Here the search runs over 14 crystals that contain aluminium, seeking a Debye temperature of 429.8 K within 20.0 K. We compute one candidate at a time, with PBEsol in the unnamed code.

From earlier calculations, the candidates have these values of volume per atom:

| candidate | structure | volume per atom (Å³) |
|---|---|---|
| TiAlCuAg | P4mm | 14.7 |
| TiAl3 | Pmm2 | 15.9 |
| ScAlGaInO6 | R3 | 10.6 |
| Ti3AlRu2 | P4/mmm | 14.6 |
| TiTaAl2 | P4/mmm | 16.1 |
| Al5GaN6 | P3m1 | 10.6 |
| Al3GaO6 | R-3 | 9.3 |
| Ta2Al3Pt | R-3m | 15.3 |
| Al2NiRh | C2/m | 13.0 |
| Al3SbAs2 | P3m1 | 24.9 |
| TiAl6W | P4/mmm | 15.1 |
| Al2Ga2InN5 | Imm2 | 11.7 |
| TaAlC2 | R-3m | 10.3 |
| AlGa4As5 | R3m | 22.7 |

We choose with a rule drawn from earlier results for crystals that contain aluminium: a larger volume per atom mostly means a lower Debye temperature.

1. We calculate Al3GaO6 first and obtain 813.9 K.
2. Too high. The next candidate, AlGa4As5, has a larger volume per atom (22.7 Å³) and gives 340.7 K.
3. The value is below the target, so we turn to a crystal with a smaller volume per atom. For TiTaAl2, at 16.1 Å³, the result is 408.8 K.
4. The linear estimate from the last two results places the target near a volume per atom of 14.1 Å³. The closest remaining candidate is Ti3AlRu2, at 14.6 Å³, which yields 458.3 K.
5. Fitting a straight line to the last two results gives a volume per atom of about 15.5 Å³ for the target. The best match left is Ta2Al3Pt, with 15.3 Å³, and it gives 433.1 K.

This result is within the tolerance of the target value, so the search stops, having needed five runs.